## Matching a wanted volume per atom within crystals of space group Imma that contain oxygen

I looked for a crystal among 9 crystals of space group Imma that contain oxygen whose volume per atom is 11.824 Å³ to within 0.100 Å³, computing one at a time with PBEsol in GPAW. Known mean atomic mass of each candidate:

| candidate | mean atomic mass (u) |
|---|---|
| LaVO3 | 47.6 |
| ZnCdSiO4 | 38.6 |
| Mg2ZrO4 | 29.1 |
| BaSnO3 | 60.8 |
| TiHgO3 | 59.3 |
| MgZnGeO4 | 32.3 |
| TiMnO3 | 30.2 |
| CaTa2SnO7 | 57.5 |
| SnO2 | 50.2 |

For crystals of space group Imma that contain oxygen, previous calculations show mean atomic mass and volume per atom mostly rising together: a higher mean atomic mass, a larger volume per atom. The choice follows from that.

First up: SnO2, giving 21.510 Å³.

Above the target. A lower mean atomic mass is tried with Mg2ZrO4 (29.1 u), which gives 11.785 Å³.

It matches 11.824 Å³, which ends the search after two runs.